The aim here is to find the biaxial strain in the (0001) plane at which Li2TaNbO6 (R3) has a volume per atom of 10.83 Å³, within 0.03 Å³. The volume per atom was calculated with SevenNet-l3i5+D3(BJ) in SevenNet. Runs could be performed only at -2, -1, 0, +1 and +2 %.

Starting at 0 %, we obtain 10.69 Å³. At this point the value is too low. It is known that stretching a crystal usually gives it more volume. Following this, we chose +2 %, which gives 10.98 Å³.

The linear estimate based on the last two runs is about +1.0 %. At +1 %, the nearest setting available, the result is 10.83 Å³. This is within the tolerance, so the search is complete.

To make the procedure easier to follow, the runs described above are listed here in the order they were made.

```
strain (%)  volume per atom (Å³)
0                          10.69
2                          10.98
1                          10.83
```